This part of the report searches 8 crystals of space group I4mm that contain oxygen for one with a density of states near the Fermi level of 0.594 states/eV per atom, within 0.010 states/eV per atom, and the density of states near the Fermi level of each candidate is calculated in turn with PBE in Quantum ESPRESSO. The table below gives the volume per atom for each candidate, taken from earlier calculations.

| candidate | volume per atom (Å³) |
|---|---|
| GaBiTeO2 | 18.13 |
| NbMoO5 | 18.47 |
| RbLaIrO4 | 14.53 |
| BaSrIrO4 | 14.96 |
| NaLaVO4 | 12.59 |
| KLaCrO4 | 13.28 |
| WMoO5 | 17.89 |
| NaLuVO4 | 11.38 |

Earlier results for crystals of space group I4mm that contain oxygen show that those with a larger volume per atom mostly have a lower density of states near the Fermi level, and this trend was used to guide the choice of candidates.

Starting with KLaCrO4, the density of states near the Fermi level comes out as 0.699 states/eV per atom. Because the last result is too high, BaSrIrO4 was taken next, as its volume per atom of 14.96 Å³ is larger, and the calculation gives 0.533 states/eV per atom. The last two results give a straight line that reaches the target at a volume per atom of roughly 14.34 Å³, and RbLaIrO4, whose volume per atom of 14.53 Å³ is nearest among those left, gives 0.595 states/eV per atom. This value is sufficiently close to the target, so this crystal is the one the search was aiming for.